This section describes a search: at which strain along [110] under uniaxial stress does the uniaxial stress of Al5Ni3Cu2 (P4/mmm) come to -3.0 GPa, within 0.4 GPa? The calculations were done with PET-OMat-S, using UPET. Only the settings -3, -1.5, +1.5 and +3 % can be computed, and the search is restricted to these values.

The first run, at -1.5 %, gives -2.3 GPa.

The result so far is too high, and more stretching needs more tensile stress. On that basis the search continues with -3 %, which returns -4.4 GPa. No setting reaches the target of -3.0 GPa within the tolerance. The neighbouring settings -3 % and -1.5 % give results on either side of it, but neither is close enough. The closest is -1.5 %, with -2.3 GPa. A straight line between the two results reaches the target at about -2.0 %.